The aim was to find the shear strain between [001] and [010] at which the band gap of Si9Ge5 (Cm) reached 0.336 eV, within 0.006 eV. This was determined by calculations with GFN1-xTB in tblite. At no setting other than 0, +1.2, +2.4 and +3.6 % was a run possible.

At 0 %, the starting point, the result was 0.348 eV.

The value from the first run was too high, and that run had already used a setting at the limit of the range. This left settings on one side only. The run with +1.2 % gave 0.334 eV.

This met the tolerance, and the search stopped after two runs.